At what biaxial strain in the (0001) plane does KBrO3 (R3m) reach a volume per atom of 17.195 Å³, within 0.030 Å³? I addressed this with a series of PBEsol calculations in VASP. Calculations can be carried out only at the following settings: 0, +1.2, +2.4 and +3.6 %.

The initial calculation at 0 % resulted in 16.648 Å³. It is known that stretching a crystal usually gives it more volume. As my value so far was too low, I moved to +1.2 %, where the calculation gave 16.829 Å³. From a linear estimate through the last two points, the target should lie at roughly +3.6 %. I chose +3.6 % as the nearest available setting, which gave 17.192 Å³. With this value inside the tolerance, I stopped the search after three runs in total.